For Ta2O5 (Cmmm), the question is which shear strain between [100] and [010] gives a minimum direct gap of 3.018 eV, within 0.010 eV. Calculations with PBEsol, run in the unnamed code, are used to answer it. Keep in mind that runs exist only for 0, +1.8, +3.6 and +5.4 %, so the answer must be one of these settings.

A first calculation at 0 % yields 2.778 eV. Run one used an extreme setting and fell short of the target. With only one direction left to try, +3.6 % came next and gave 2.923 eV. Drawing a straight line through the last two points gives about +6.0 % for the target. The nearest setting we can use is +5.4 %. It gives 3.022 eV. This is close enough to 3.018 eV to stop, after three runs in total.